# Searching crystals of space group P-3m1 for a wanted elastic constant C11

Let's search 13 crystals of space group P-3m1 for one whose elastic constant C11 comes to 433.10 GPa, within 20.00 GPa, calculating one candidate at a time with PET-MAD-S 1.6 in UPET.

Earlier calculations have the volume per atom for all the candidates, listed below.

```json
[
  {"candidate": "HfTa5C6", "volume per atom (Å³)": 11.3},
  {"candidate": "TaMo2", "volume per atom (Å³)": 16.4},
  {"candidate": "Li5AgCl6", "volume per atom (Å³)": 17.6},
  {"candidate": "GeSn", "volume per atom (Å³)": 29.5},
  {"candidate": "Ba3HfSn2O9", "volume per atom (Å³)": 14.3},
  {"candidate": "SrAl2GaSi", "volume per atom (Å³)": 23.3},
  {"candidate": "TiAlWC", "volume per atom (Å³)": 13.6},
  {"candidate": "Cs2NaF3", "volume per atom (Å³)": 21.6},
  {"candidate": "BaCa2F6", "volume per atom (Å³)": 15.6},
  {"candidate": "ScAg3Bi2Se6", "volume per atom (Å³)": 23.9},
  {"candidate": "ScTaP2", "volume per atom (Å³)": 17.5},
  {"candidate": "Ti2MoN3", "volume per atom (Å³)": 9.6},
  {"candidate": "Mg3Pd2", "volume per atom (Å³)": 18.6}
]
```

Going by earlier results for crystals of space group P-3m1, those whose volume per atom is larger mostly have an elastic constant C11 that is lower. That steers the next pick. The search opens with GeSn, with an elastic constant C11 of 72.48 GPa. Below the target. Next is BaCa2F6, whose volume per atom is smaller at 15.6 Å³, giving 104.73 GPa. The result lies below the target. The next candidate therefore has a smaller volume per atom, namely Ti2MoN3 at 9.6 Å³, and gives 438.27 GPa. That matches 433.10 GPa, so the search ends here after three runs.